Which of the 10 crystals that contain aluminium has a formation energy of -0.3685 eV/atom, to within 0.0900 eV/atom? Calculations with PBEsol in VASP 6.6.1 answer this, taking one candidate at a time.

Values of mean nearest-neighbour distance for the candidates, from earlier calculations:

```
candidate            mean nearest-neighbour distance (Å)
LaAl3Ag2 (P6/mmm)                                 2.7840
Al3Co (Imm2)                                      2.4497
Al2AsN (P3m1)                                     2.0496
La2AlBiO6 (Fm-3m)                                 2.0986
AlFeBi2O6 (R-3)                                   2.0166
Y3Sc3AlN7 (Cm)                                    2.2045
AlSnBrN2 (I-4m2)                                  2.0310
TiTaAlW (F-43m)                                   2.7483
Lu2AlBiO6 (I4/m)                                  1.9937
Al2Ga3InSb4As2 (C2)                               2.7081
```

The choice is guided by earlier results for crystals that contain aluminium, in which a larger mean nearest-neighbour distance was mostly accompanied by a higher formation energy.

Starting with Al2AsN, the calculated formation energy is -0.5391 eV/atom.

Too low. Next: La2AlBiO6, with a larger mean nearest-neighbour distance (2.0986 Å). Result: -2.5468 eV/atom.

Contrary to the guide, La2AlBiO6 moves the result away from the target. The mean nearest-neighbour distance is therefore not the only factor, and the search goes on. Since the value lies below the target, LaAl3Ag2 is chosen for its larger mean nearest-neighbour distance of 2.7840 Å. It yields -0.4121 eV/atom.

This crystal is the one sought, and the search ends after three runs.